Here the question is which crystal among 11 crystals that contain zinc reaches a Young's modulus of 38.86 GPa, within 3.00 GPa. We calculate the Young's modulus candidate by candidate with PBE in the unnamed plane-wave code.

Earlier calculations already give the volume per atom for each candidate, as listed in the following table.

<table>
<tr><th>candidate</th><th>structure</th><th>volume per atom (Å³)</th></tr>
<tr><td>HfZn2SnO6</td><td>R3</td><td>11.9</td></tr>
<tr><td>Mg3ZnHg2Se6</td><td>P3m1</td><td>27.6</td></tr>
<tr><td>ZnO</td><td>zinc blende</td><td>12.3</td></tr>
<tr><td>ZnGeP2</td><td>I-42d</td><td>20.5</td></tr>
<tr><td>Zn3Sb2P4</td><td>P-43m</td><td>24.2</td></tr>
<tr><td>MgZn3Cd2O6</td><td>P31m</td><td>13.7</td></tr>
<tr><td>ZnHgO2</td><td>P3m1</td><td>14.9</td></tr>
<tr><td>Zn3HgSeS3</td><td>P3m1</td><td>22.6</td></tr>
<tr><td>ZnGeAs2</td><td>I-42d</td><td>23.5</td></tr>
<tr><td>Mg3ZnO4</td><td>P-43m</td><td>12.2</td></tr>
<tr><td>ZnHg2Te3</td><td>Imm2</td><td>34.2</td></tr>
</table>

The choice of candidates is guided by earlier results for crystals that contain zinc, in which a larger volume per atom mostly comes with a lower Young's modulus.

We start with ZnHgO2, whose Young's modulus comes out as 56.93 GPa.

Because the value is above the target, we look for a larger volume per atom and take ZnGeP2 (20.5 Å³). Its result is 120.34 GPa.

The result for ZnGeP2 moved away from the target, against the rule of thumb, so the volume per atom is not all that counts. We continue the search. Because the value is above the target, we look for a larger volume per atom and take Mg3ZnHg2Se6 (27.6 Å³). Its result is 41.68 GPa.

This crystal is therefore the one we were looking for, and the search ends here.